At which biaxial strain in the (001) plane does the density of InP (zinc blende) reach 4.850 g/cm³, within 0.004 g/cm³? Calculations with PBEsol+D3(BJ) in SIESTA 5.4.2 answer this. The calculations can be done at -1, -0.5, 0, +0.5 and +1 % only.

First, a run at 0 %. It gives 4.809 g/cm³. The value so far is too low. It is known that stretching a crystal usually lowers its density. The next run therefore used -0.5 % and gave 4.830 g/cm³. A straight line through the last two runs reaches the target at about -0.98 %. The nearest available setting is -1 %. It gives 4.852 g/cm³. This is close enough to the target of 4.850 g/cm³. The search stops here.